A crystal with a lattice parameter a of 6.7720 Å within 0.0900 Å is sought among 8 crystals with the antifluorite structure. The calculations, performed one candidate at a time, employ r2SCAN+rVV10 in VASP.

For every candidate, the mean atomic mass is available beforehand and is summarized in the table.

| candidate | mean atomic mass (u) |
|---|---|
| K2Te | 68.60 |
| Al2Ru | 51.68 |
| Rb2Te | 99.51 |
| Mg2Sn | 55.77 |
| Mg2C | 20.21 |
| Al2Pd | 53.46 |
| Rb2S | 67.67 |
| Hg2Sn | 173.30 |

For crystals with the antifluorite structure, prior data suggest that the mean atomic mass and the lattice parameter a rise together: a higher mean atomic mass mostly coincides with a larger lattice parameter a. This relation is used to guide the search.

For the first candidate, Mg2C, the calculation yields 5.4073 Å. This result is too low, so a crystal with a higher mean atomic mass is chosen next: K2Te, with a mean atomic mass of 68.60 u. It gives 8.1297 Å. A linear estimate from the two most recent results suggests a mean atomic mass of approximately 44.47 u. The nearest remaining candidate is Al2Ru, with 51.68 u, which yields 5.8116 Å. The linear estimate based on the preceding two results gives a mean atomic mass of roughly 58.69 u. We therefore calculate Mg2Sn (55.77 u), the closest remaining candidate, and obtain 6.7517 Å. This identifies the crystal sought, and no further candidates need to be examined.